At which thickness of a film with (010) faces does the ionisation energy of ZrTiPb2O6 (Amm2) come to 5.07 eV, to within 0.02 eV? Calculations with PBE in Quantum ESPRESSO are used to find out. Runs are limited to 4, 8, 12 and 16.1 Å.

At 12 Å, the calculated value is 5.29 eV.

As the value is too high and one run gives no direction, a second calculation is performed at 8 Å, with the result 5.08 eV.

This is within the tolerance, and the search ends.